### Search over thickness of a film with (11-20) faces for a chosen surface energy of SiGeC (P3m1)

This search determined the thickness of a film with (11-20) faces at which the surface energy of SiGeC (P3m1) equalled 1.053 J/m² within 0.010 J/m², using PBEsol in VASP 6.6.1. The runs were restricted to the following settings: 4.9, 6.6, 8.2 and 9.9 Å.

The search began at 8.2 Å, where the calculation gave 1.124 J/m². With the result too high and no direction yet known, the next run was placed at 4.9 Å. It gave 1.313 J/m². The result had moved away from the target. A run on the opposite side, at 9.9 Å, gave 1.058 J/m². The result lay within the tolerance around the target of 1.053 J/m², so no further run was made.